To find a crystal among 12 crystals of space group P-3m1 with an elastic constant C11 of 71.36 GPa (within 5.00 GPa), candidates were calculated one after another at the PBE+D3(BJ) level using VASP. Table entries below give the mean nearest-neighbour distance of each candidate as known from earlier calculations.

| candidate | mean nearest-neighbour distance (Å) |
|---|---|
| SnPb3I8 | 3.21 |
| Ga2S3 | 2.40 |
| Mo2Se3S | 2.49 |
| GaInSe2 | 2.57 |
| In2S3 | 2.58 |
| GeSnSe4 | 2.66 |
| WSnS4 | 2.50 |
| ReTeS | 2.50 |
| PtSn2S6 | 2.52 |
| Al2S3 | 2.36 |
| WSeS | 2.45 |
| HfSnTe4 | 2.91 |

In earlier results for crystals of space group P-3m1, crystals with a larger mean nearest-neighbour distance mostly had a lower elastic constant C11, which guides the selection here.

For the first candidate, Mo2Se3S, the calculation gives 196.14 GPa.

As the result is too high, HfSnTe4 was taken next because of its larger mean nearest-neighbour distance, 2.91 Å, and it gives 71.69 GPa.

With this result, the search has found the crystal it was looking for, after two runs.